## Determination of the biaxial strain in the (001) plane required for a target band gap in GeS2 (I-42d)

The band gap of GeS2 (I-42d) was calculated with the unnamed code at the PBEsol level for several values of the biaxial strain in the (001) plane, until a value of 2.41 eV was reached within 0.01 eV. Runs can be performed only at the settings -1.5, 0, +1.5 and +3 %, and no intermediate values are accessible.

The search was started at 0 %, where 2.36 eV was found.

As the result fell short of the target and one run does not indicate the direction, a second calculation was performed at +1.5 %, yielding 2.41 eV.

This result agrees with the target within the tolerance, so that no further runs were required.